### Finding the uniaxial strain along z that gives CsPbBr3 (cubic perovskite) a chosen volume per atom

The task: find the uniaxial strain along z at which the volume per atom of CsPbBr3 (cubic perovskite) comes to 38.0 Å³, within 0.1 Å³. The runs use LDA in the unnamed plane-wave code. The choice of settings is fixed. Calculations can be done at -3, -2.4, -1.8, -1.2, -0.6 and 0 %, and at no other values.

First try: -1.8 %. This gives 37.7 Å³. Here the result is too low. It is known that stretching a crystal usually gives it more volume. Following this, we try -0.6 %. It yields 38.2 Å³. Next comes a linear estimate. The last two runs point to about -1.08 %. At -1.2 %, the closest setting, the result is 38.0 Å³. This is within the tolerance. The search ends.